## Finding the uniaxial strain along z at which Si (diamond) reaches a target energy above the undeformed crystal

This section seeks the uniaxial strain along z that brings the energy above the undeformed crystal of Si (diamond) to 9.9 meV/atom, within 0.5 meV/atom. The calculations are done with r2SCAN in the unnamed code. Only the settings -3, -2.5, -2, -1.5, -1 and -0.5 % were available for the runs.

First, -1 % is tried, giving 1.1 meV/atom. It is known that the energy rises as the crystal is deformed further. With the present value too low, the next run therefore uses -2 %, which yields 4.3 meV/atom. The direction was right but the step too small, so the run continues further at -2.5 %, which yields 6.7 meV/atom. Although the last step moved toward the target, it fell short, and -3 % is tried next, giving 9.7 meV/atom. Since this result is close enough to the target of 9.9 meV/atom, the search ends.